I want to find which of 10 crystals of space group R3m has a density of 3.489 g/cm³, within 0.200 g/cm³. I calculate the density one candidate at a time with PBE in VASP 6.6.1.

The mean atomic mass is already known for every candidate and is listed below.

| candidate | mean atomic mass (u) |
|---|---|
| KSi2 | 31.8 |
| GeSnP6 | 47.1 |
| NaH | 12.0 |
| Bi2Te3 | 160.2 |
| Al3Si2I | 44.0 |
| Mg3Cd2Te5 | 93.6 |
| TiBrF3 | 37.0 |
| MgZrH4 | 19.9 |
| GeSbTe3 | 115.4 |
| RuN | 57.5 |

The choice is guided by earlier results for crystals of space group R3m, where a higher mean atomic mass has mostly come with a higher density.

My first calculation is for GeSnP6. The result is 3.905 g/cm³. Too high, so I move to a lower mean atomic mass and pick TiBrF3 (37.0 u). The result is 2.253 g/cm³. Drawing a straight line through the two most recent results, the target corresponds to a mean atomic mass of roughly 44.6 u. Of the candidates left, Al3Si2I (44.0 u) is nearest, and its result is 3.331 g/cm³. I stopped here, since this crystal fits the target of 3.489 g/cm³.